# Finding a crystal with a set minimum direct gap among crystals that contain sodium

The task is to pick out, from 11 crystals that contain sodium, a crystal whose minimum direct gap is 1.8 eV within 0.1 eV. Candidates are run one after another with r2SCAN in VASP.

Each candidate's mean atomic mass, known beforehand, is listed below.

| candidate | mean atomic mass (u) |
|---|---|
| Rb2NaRhF6 (Fm-3m) | 41 |
| NaCuTe2H2 (Pccm) | 57 |
| Na2HgSnSe3S (Cm) | 79 |
| Na2Sn2O3 (R-3m) | 47 |
| Na3SrYSe4 (P-43m) | 62 |
| Na2CrO4 (Cmcm) | 23 |
| Na4PbO3 (Cc) | 43 |
| Na2HgI4 (P-42m) | 108 |
| NaAgO (I4/mmm) | 49 |
| NaLi2LaSb2 (P-3m1) | 70 |
| Na5Sr2Bi3 (I4/mmm) | 92 |

Within crystals that contain sodium, earlier results suggest that a higher mean atomic mass mostly means a smaller minimum direct gap. Candidates picked with that in mind.

Run 1: NaLi2LaSb2, with a minimum direct gap of 1.2 eV. Too low, so next a crystal with a lower mean atomic mass: NaAgO (mean atomic mass 49 u), which gives 1.7 eV. This crystal meets the target of 1.8 eV. Search ended after two runs.